The objective is a lattice parameter c of 2.8227 Å for TiWO4 (Cmmm), to within 0.0010 Å, by adjusting the pressure. Each run is a PET-OMAD-S calculation in UPET. Calculations are available only at the following settings: 0, 2.5, 5 and 7.5 GPa.

The first run, at 7.5 GPa, gives 2.8057 Å. With the result too low, the next setting is chosen on the side indicated by physics: pressure usually shortens the lattice parameters. The run at 5 GPa returns 2.8142 Å. From a straight line through the previous two points, the target should be reached at roughly 2.5 GPa. The next run, at 2.5 GPa, gives 2.8231 Å. This satisfies the tolerance, and the search is concluded.